At what biaxial strain in the (001) plane does Mn4Al5Co (P4/mmm) reach a volume per atom of 12.93 Å³, within 0.01 Å³? I addressed this with a series of r2SCAN calculations in VASP 6.6.1. Calculations can be carried out only at the following settings: -0.5, 0, +0.5 and +1 %.

I started the search at 0 %, which gave 12.98 Å³. It is known that stretching a crystal usually gives it more volume. As my value so far was too high, I moved to -0.5 %, where the calculation gave 12.94 Å³. The result agrees with the target within the tolerance, and the search was complete after two runs.